## Finding the share of Zn replaced by Mg at which ZnSiN2 (Pna2_1) reached a chosen band gap

This search looked for the share of Zn replaced by Mg that gave ZnSiN2 (Pna2_1) a band gap of 6.5 eV, within 0.1 eV. The band gap was calculated with GLLB-SC, using GPAW 26.7.0. For the geometry, structures that had previously been relaxed with PBE were used. Runs were possible only at the settings 0, 25, 50, 75 and 100 %, so the calculations were limited to these values.

The first setting tried was 75 %, and the result was 5.7 eV.

The value was below the target. Since one run could not show the direction, a second run was made at 25 %, which gave 5.1 eV.

Since the last step went in the wrong direction, the next run was made on the other side, at 100 %, and gave 6.5 eV.

Since this lay within the tolerance, no further runs were needed, and three runs had been made in total.